A set ionisation energy sought among films with (11-20) faces

The question was which of 15 films with (11-20) faces came to an ionisation energy of 3.6 eV, within 0.1 eV. Candidates were calculated one after the other with PBE+D4 in VASP. Geometry: relaxed with PBEsol prior to the calculations recorded here. The band gap of each candidate was already known from earlier calculations:

```
candidate              crystal structure                    film  band gap (eV)
K2ZnCdBi2(11-20)                   P-6m2                   9.6 Å            0.6
SrAl2Si2(11-20)                    P-3m1                   8.4 Å            0.4
KNaI2(11-20)                        R-3m                   9.4 Å            3.5
GaAs(11-20)                     wurtzite                  10.0 Å            1.2
InN(11-20)                      wurtzite                   5.3 Å            0.4
In2AsP(11-20)                        R3m                   6.3 Å            0.5
BaSrNF(11-20)                        R3m                   3.8 Å            0.5
CaAl2Si2(11-20)                    P-3m1                   4.1 Å            0.7
Cd2SeS(11-20)                        R3m                   8.4 Å            1.6
K3Ca3Se2C3O7F3(11-20)                  –  8 Å, Se at the surface            2.8
AlBBiAs(11-20)                       R3m                   7.9 Å            0.4
K3Ca3C3S2O7F3(11-20)                   –   8 Å, S at the surface            3.4
Ca2BrN(11-20)                       R-3m                   3.7 Å            1.1
MgCdTe2(11-20)                      P3m1                   4.6 Å            2.6
GaInAsP(11-20)                      P3m1                   6.1 Å            0.8
```

Previous results for films with (11-20) faces had shown that the ionisation energy was mostly higher where the band gap was larger. This was used to pick candidates.

A first calculation on K3Ca3C3S2O7F3(11-20) gave an ionisation energy of 5.5 eV. Too high, so a crystal with a smaller band gap was taken next: Cd2SeS(11-20) (band gap 1.6 eV). It gave 5.8 eV. The result for Cd2SeS(11-20) moved away from the target, against the rule of thumb, so the band gap was not all that counted. The search went on. To bring the value down toward the target, a smaller band gap was tried: SrAl2Si2(11-20), at 0.4 eV, which gave 3.6 eV. The value fell within the tolerance, so the search ended with this crystal.